# Which volume per atom gives SnTe (rock salt) the pressure I want

This page records a search for the volume per atom that brings the pressure of SnTe (rock salt) to 0.9 GPa (tolerance 0.1 GPa), using PBE+D4 in VASP. The only settings available for runs are 30.698, 31.281, 31.324, 31.45, 31.95 and 32.577 Å³.

Starting at 31.95 Å³, I get −0.9 GPa. The result so far is too low. Since a smaller volume means a higher pressure, I moved to 31.324 Å³, which gives −0.1 GPa. Drawing a straight line through the last two results puts the target near 30.542 Å³. So next is 30.698 Å³, giving 0.9 GPa. That is within the tolerance, so the search ends here.